# Control of density in W3MoSe6S2 (P3m1) by strain along [11-20] under uniaxial stress

We seek the strain along [11-20] under uniaxial stress for which the calculated density of W3MoSe6S2 (P3m1) equals 9.041 g/cm³ within 0.020 g/cm³. All runs use GFN1-xTB in tblite. Calculations are available only at the following settings: -2.4, -1.2, 0, +1.2 and +2.4 %.

The search starts at +2.4 %. The result there is 8.735 g/cm³. The current value is too low, and stretching a crystal usually lowers its density. Accordingly, +1.2 % is chosen next. It gives 8.811 g/cm³. A linear estimate gives about −2.4 %. The next run uses the nearest available setting, −2.4 %, and yields 9.050 g/cm³. This meets the target of 9.041 g/cm³ within the tolerance. The search is complete.